### Finding the pressure that gives Ge2As2Te5 (P-3m1) a chosen lattice parameter c

This section looks for the pressure at which Ge2As2Te5 (P-3m1) has a lattice parameter c of 16.59 Å. A deviation of 0.02 Å is allowed. The calculations use rev-vdW-DF2 in VASP. Results can be computed for 0, 0.5, 1 and 2 GPa, but not for any other setting.

The first run, at 0 GPa, gives 16.65 Å. So far the result is too high. Since pressure usually shortens the lattice parameters, the next setting should be 0.5 GPa. The run with 0.5 GPa gives 16.55 Å. The settings 0 GPa and 0.5 GPa are neighbours. The target of 16.59 Å lies between their results. Neither result is within the tolerance. The closest one is 0.5 GPa, with 16.55 Å. A straight line between the two results reaches the target at about 0.30 GPa.